The aim is to find the pressure at which SnSbF (P-6m2) has a Fermi velocity of 7.49 ×10⁵ m/s, within 0.04 ×10⁵ m/s. Each run is an LDA calculation in SIESTA 5.4.2. Runs can only be done at 0, 2, 4 and 8 GPa.

The first setting is 0 GPa, and it gives 7.02 ×10⁵ m/s. An end setting was tried first, and the value it gave lies below the target. The remaining candidates are therefore all on one side. 4 GPa is next and yields 7.51 ×10⁵ m/s. This result is close enough to the target, so no further run is needed. By interpolation, the setting for exactly 7.49 ×10⁵ m/s is about 3.84 GPa.